For CsCl (rock salt), we search for the share of Cs replaced by Ag that gives a band gap of 1.03 eV within 0.10 eV, using PBEsol in VASP. A run is possible at 0, 25, 50, 75 and 100 %, and at no setting in between or beyond.

We start at 100 % and obtain 0.72 eV. The search opens at the extreme setting, and the result falls short of the target. Settings on one side are all that is left, and the next run, at 50 %, yields 1.42 eV.

A linear estimate from the last two runs puts the target near 78 %. We run at 75 %, the closest setting available, and obtain 1.02 eV. That matches the target of 1.03 eV within the tolerance, and the search ends after three runs.